We searched 11 crystals that contain aluminium for a crystal whose effective electron mass equals 0.28 mₑ to within 0.03 mₑ, calculating one candidate at a time with PBEsol in Quantum ESPRESSO. Earlier calculations had given the minimum direct gap of every candidate. These values are collected in the following table.

```
candidate    structure  minimum direct gap (eV)
ScAlIn2N4         Cmmm                     1.06
ScAl2N3             Cm                     3.01
Al4InP5            R3m                     1.96
AlInP2           F-43m                     1.18
Sc2AlN3           Imm2                     2.47
Al2GaN3         I4/mmm                     3.48
Sc5Al3N8          R-3m                     1.47
Al2In2Sb3As       Pmm2                     0.31
AlIn3P4             Pm                     1.10
YAlO3         P6_3/mmc                     3.94
Al6PN5              Cm                     0.61
```

Earlier results for crystals that contain aluminium had shown a tendency for those with a larger minimum direct gap to have a larger effective electron mass as well, and the search made use of this.

The search began with ScAlIn2N4, which gave 0.17 mₑ. The next candidate, Sc5Al3N8, was chosen for its larger minimum direct gap of 1.47 eV, because the previous value was too low. It gave 0.32 mₑ. From the last two results, a straight line indicated a minimum direct gap of about 1.36 eV. Of the crystals not yet calculated, AlInP2 (1.18 eV) was closest and gave 0.27 mₑ. This matched the target of 0.28 mₑ within the tolerance, so this crystal was the one being looked for.